There are 9 crystals of 5 elements to choose from. We want one whose minimum direct gap is 2.53 eV, to within 0.20 eV. The minimum direct gap is calculated for each candidate in turn, with Quantum ESPRESSO at the PBE level. Earlier calculations cover the volume per atom of each candidate. The values are collected in this table.

<table>
<tr><th>candidate</th><th>structure</th><th>volume per atom (Å³)</th></tr>
<tr><td>Na2Pb6BiSbO12</td><td>R-3</td><td>16.253</td></tr>
<tr><td>BaNa2MgP2O8</td><td>P-3</td><td>12.646</td></tr>
<tr><td>ZrHfGeSnO6</td><td>R3m</td><td>14.775</td></tr>
<tr><td>BaLi2MgP2O8</td><td>P-3</td><td>11.444</td></tr>
<tr><td>CuAg2TeS3Cl</td><td>Cm</td><td>23.952</td></tr>
<tr><td>CaLiLaHf3O9</td><td>P3m1</td><td>14.182</td></tr>
<tr><td>KSrHfBiO6</td><td>F-43m</td><td>14.594</td></tr>
<tr><td>Zn3Pb3TeSe3S2</td><td>P31m</td><td>30.195</td></tr>
<tr><td>LiLaHf3PbO9</td><td>P3m1</td><td>14.376</td></tr>
</table>

For crystals of 5 elements, earlier results link volume per atom and minimum direct gap. As the volume per atom rises, the minimum direct gap usually falls. The choice follows that link. The search begins with LiLaHf3PbO9, which gives 3.71 eV. Above target. The next choice is Na2Pb6BiSbO12, with a larger volume per atom of 16.253 Å³. Its result is 1.21 eV. A straight line through the last two points hits the target near a volume per atom of 15.262 Å³. The best remaining match is ZrHfGeSnO6, at 14.775 Å³. Its result is 3.22 eV. The volume per atom range left open by the search is 14.775 Å³ to 16.253 Å³. This range follows from the results so far and the rule used to pick candidates. There are no untried candidates inside it. The search therefore ends here, after three runs. Of the crystals tried, ZrHfGeSnO6 came closest with 3.22 eV.